## Searching crystals of space group P4/mmm for a wanted maximum zone-centre phonon frequency without LO shift

We have 10 crystals of space group P4/mmm. We want one with a maximum zone-centre phonon frequency without LO shift of 213.3 cm⁻¹, give or take 20.0 cm⁻¹. Each candidate is calculated separately with PET-MAD-S 1.6 in UPET. The mean atomic mass is available for all candidates. Here are the values:

| candidate | mean atomic mass (u) |
|---|---|
| NaAgBr2 | 72.67 |
| ScAlN2 | 24.99 |
| RbWAs2F | 87.63 |
| Ba2ZrTiO6 | 50.97 |
| InBiN2 | 87.95 |
| NbPtRu2 | 122.53 |
| Ni2SO | 41.36 |
| CdHgS2 | 94.28 |
| Ba2TiMoO6 | 51.45 |
| LiCu4As2P | 55.24 |

Earlier results give us a hint for crystals of space group P4/mmm. Those with a higher mean atomic mass mostly have a lower maximum zone-centre phonon frequency without LO shift. We let this guide the choice.

1. We start with LiCu4As2P. The result is 508.0 cm⁻¹.
2. That is too high. So we want a crystal whose mean atomic mass is higher. We take CdHgS2, with a mean atomic mass of 94.28 u. It gives 267.7 cm⁻¹.
3. The result is too high, so the next mean atomic mass should be higher. NbPtRu2 has 122.53 u. It gives 205.8 cm⁻¹.

This is close enough to 213.3 cm⁻¹. So this crystal is the one we wanted.